# SiO2 (P4_12_12): reaching a target band gap by varying the biaxial strain in the (001) plane

Target: a band gap of 5.552 eV for SiO2 (P4_12_12), within 0.009 eV. The biaxial strain in the (001) plane is varied. Runs use PBE in Quantum ESPRESSO 7.5. Relaxation of the structures was done earlier, with PBEsol. Runs are available only at 0, +1.2, +2.4 and +3.6 %.

Starting at 0 % gives 5.616 eV. The first run sat at an extreme setting and came out too high. That leaves settings on one side only. +1.2 % is next. It gives 5.557 eV. This is within the tolerance. The search ends.